Calculations with MACE-MPA-0 in MACE are used to search 12 crystals of space group Amm2. The target is a Debye temperature of 339.1 K, with a tolerance of 10.0 K. One candidate is calculated at a time.

The mean atomic mass requires no new calculation. The table shows it for every candidate.

| candidate | mean atomic mass (u) |
|---|---|
| TaCrH | 78.0 |
| Ti3Al2Ni2Cu3 | 50.6 |
| Li8ZrSnO8 | 21.9 |
| Hf2InTlO6 | 77.2 |
| Sr2ScNbO6 | 40.9 |
| NbWSi2Ge2 | 79.7 |
| Ti4Ta4CN7 | 64.1 |
| SrCaRu2O6 | 42.6 |
| ScNbPb2O6 | 64.8 |
| FeNiB | 41.8 |
| AlGa3Sb2P2 | 67.7 |
| GaIn3SbP3 | 78.6 |

Earlier results for crystals of space group Amm2 show a pattern. Those with a higher mean atomic mass mostly have a lower Debye temperature. This guides the choice of candidates.

A first calculation, for Hf2InTlO6, gives a Debye temperature of 229.1 K. Too low. We move to a lower mean atomic mass and select Ti4Ta4CN7, with 64.1 u. There the value is 524.8 K. On a linear estimate, the target corresponds to a mean atomic mass of about 72.3 u. The nearest remaining candidate is AlGa3Sb2P2, with a mean atomic mass of 67.7 u. It yields 304.9 K. A linear estimate from the last two results points to a mean atomic mass near 67.1 u. The closest candidate left is ScNbPb2O6, with 64.8 u. Its value is 332.8 K. The result matches the target of 339.1 K. This crystal is the one sought.